Which of 10 films with (11-20) faces has an ionisation energy of 6.66 eV, to within 0.06 eV? Calculations with r2SCAN in the unnamed plane-wave code, one candidate at a time, answer this. Earlier calculations give the following band gaps for the candidates.

\begin{tabular}{lrrr}
\hline
candidate & crystal structure & film & band gap (eV) \\
\hline
In5Sb2AsP2(11-20) & R3m & 6.5 Å & 0.701 \\
GaInAs2(11-20) & P3m1 & 8.3 Å & 1.576 \\
KClO3(11-20) & R3m & 14.3 Å & 5.707 \\
In4AsP3(11-20) & P3m1 & 10.5 Å & 1.509 \\
Sc2O3(11-20) & P-3m1 & 10.1 Å & 3.531 \\
Zn2BeTeSe2(11-20) & P3m1 & 9.9 Å & 2.453 \\
Hf2CN4(11-20) & P-3m1 & 5.3 Å & 1.890 \\
Zn4CdTeSe4(11-20) & R3m & 8.2 Å & 2.062 \\
MgZn4S5(11-20) & R3m & 3.9 Å & 3.563 \\
ZnBe3Te2S2(11-20) & R3m & 7.7 Å & 2.576 \\
\hline
\end{tabular}

The choice is guided by earlier results for films with (11-20) faces, in which candidates with a larger band gap mostly have a higher ionisation energy.

For Hf2CN4(11-20), the first candidate, the calculated ionisation energy is 4.97 eV.

The value falls short of the target, which points to a larger band gap. The next candidate is KClO3(11-20), with 5.707 eV, giving 6.64 eV.

This is the crystal we were looking for, so the search ends here.